Tuning the mean nearest-neighbour distance of Sc2InN3 (P-3m1) by biaxial strain in the (0001) plane

The aim is to find the biaxial strain in the (0001) plane at which Sc2InN3 (P-3m1) has a mean nearest-neighbour distance of 2.254 Å to within 0.003 Å. Each run is a PBE calculation in GPAW. The accessible settings are limited to -2.4, -1.2, 0, +1.2 and +2.4 %.

A first calculation at +1.2 % returns 2.281 Å.

The current value is too high. It is known that stretching a crystal usually moves its atoms apart. Accordingly, −1.2 % comes next and yields 2.253 Å.

This is within the tolerance, so the search ends after two runs.